# Finding the right volume per atom among crystals of three elements

To find which of 15 crystals of three elements reached a volume per atom of 23.3 Å³, within 0.9 Å³, candidates were calculated singly with rVV10 in the unnamed plane-wave code. Before the search, the mean atomic mass was on hand for all candidates:

```
candidate         mean atomic mass (u)
H7C11N (P2_1/c)                      8
BiTeBr (Pnma)                      139
Sn2SeS (Pmc2_1)                     87
Ga4GeTe7 (P-3m1)                   104
Bi2Te2S (R-3m)                     141
ScInTe3 (Cmc2_1)                   109
Pt3Te2Se4 (P3m1)                   128
BaZrO3 (I4/mcm)                     55
WMo3O12 (Pm)                        41
In2SeS (R3m)                        85
ZrHfS4 (P-3m1)                      66
CdSn5Se6 (Pmm2)                     98
WMoTe4 (Cmm2)                      132
GeSnBr4 (P4/nmm)                    85
Se3C4N5 (P-1)                       30
```

Previous calculations on crystals of three elements had shown a tendency for the volume per atom to be larger when the mean atomic mass was higher. That tendency guided which candidate came next.

1. The first candidate was WMo3O12, with a volume per atom of 12.9 Å³.
2. That was too low, so the next candidate had a higher mean atomic mass: Sn2SeS, with 87 u. It gave 27.5 Å³.
3. A linear estimate from the last two results pointed to a mean atomic mass of roughly 74 u. The closest candidate left was ZrHfS4 (66 u), which gave 22.9 Å³.

This was the crystal in question, since its value lay within the tolerance of the target.